Searching crystals of space group P4/mmm that contain tungsten for a target minimum optical phonon frequency

Which of these 9 crystals of space group P4/mmm that contain tungsten has a minimum optical phonon frequency of 101 cm⁻¹, within 3 cm⁻¹? We find out by running LDA in SIESTA 5.4.2 on one candidate at a time.

Earlier calculations already give the volume per atom of each candidate, so we list them here.

| candidate | volume per atom (Å³) |
|---|---|
| CuW | 13.23 |
| ZrWC2 | 11.12 |
| TiAl5CoW | 13.98 |
| Ta2CuW | 15.18 |
| RhW | 14.24 |
| WGeO4 | 9.51 |
| RuW | 14.36 |
| Ta2RuW | 15.66 |
| NiW | 12.63 |

Earlier results for crystals of space group P4/mmm that contain tungsten show that those with a larger volume per atom mostly have a lower minimum optical phonon frequency. We use that to pick which candidate to try. We begin with RhW and get 140 cm⁻¹. The result is above the target, so we go for a larger volume per atom. With Ta2RuW, at 15.66 Å³, we get 101 cm⁻¹. That is the one we want, so we stop the search after two runs.